The pressure at which SiS2 (P3_221) attains a minimum direct gap of 2.880 eV, within 0.020 eV, is sought through calculations with r2SCAN+D3(BJ)-ATM in the unnamed code. Values exist only at 0, 1.5, 3 and 4.5 GPa, with no intermediate settings.

Initially, at 0 GPa, the value is 2.970 eV. A value above the target at the outermost setting leaves settings on one side only. The next, 1.5 GPa, yields 2.874 eV. As this lies within the tolerance, no further runs are needed. The search took two runs.